The task: find the biaxial strain in the (001) plane at which MgO (rock salt) has a density of 3.53 g/cm³, to within 0.01 g/cm³. Each run is a PBE calculation in VASP. The choice is limited to -1.6, -0.8, 0, +0.8 and +1.6 %, the only settings at which runs can be made.

A first run at 0 % gives 3.49 g/cm³.

So far the result is too low. We know that stretching a crystal usually lowers its density, so we move to -0.8 % and get 3.53 g/cm³. That is close enough to the target of 3.53 g/cm³, and we are done after two runs.